We have 10 crystals that contain lanthanum, and we want to find one with a formation energy of -1.893 eV/atom, within 0.100 eV/atom. The formation energy is calculated with SevenNet-0 in SevenNet 0.13.0, one candidate at a time.

The following table gives one value per candidate: its volume per atom, as found in earlier calculations.

```
candidate,volume per atom (Å³)
La2Co3AuSi4 (P-4m2),16.94
LaYGa2O6 (R32),11.78
La2BiN (P4/nmm),28.09
LaTeO (Cmce),23.95
La2SnPbO6 (R-3),16.55
BaLaAlO4 (I4mm),13.93
La3ScO6 (P3m1),15.31
LaNbSn2O6 (R-3),15.95
LaCdNiSi (Cmmm),20.84
La3NbO7 (Cmmm),15.68
```

Among crystals that contain lanthanum, a larger volume per atom mostly goes together with a higher formation energy, as earlier results show. This gives us a useful hint for choosing the next candidate. We begin the search with La3NbO7. The result is -3.301 eV/atom. Too low, so next comes LaTeO with a larger volume per atom of 23.95 Å³, giving -2.489 eV/atom. Since the value is too low, a crystal with a larger volume per atom is chosen next. This is La2BiN, with 28.09 Å³, and it gives -1.290 eV/atom. Here the search stops without a result. If we follow the rule that guided it and look at the values gathered so far, the volume per atom we are after should be between 23.95 Å³ and 28.09 Å³. No untried candidate sits inside those bounds. Of all the crystals we computed in three runs, LaTeO came closest, with a value of -2.489 eV/atom.